Here the goal is a volume per atom of 16.91 Å³ for Si3Ge2Sn3C4 (P3m1), within 0.04 Å³, and the setting to vary is pressure. All runs use rVV10 in the unnamed code. Keep in mind that calculations could only be done for 0, 1, 2, 3 and 4 GPa.

At 0 GPa, the first calculation comes out at 17.56 Å³.

The value so far is too high. Since pressure lowers the volume per atom, the next setting to try is 2 GPa, which gave 17.12 Å³.

Drawing a straight line through the last two points puts the target near 3.0 GPa. At 3 GPa, the closest setting available, the result is 16.93 Å³.

Close enough: the result is within tolerance, and three runs were needed in total.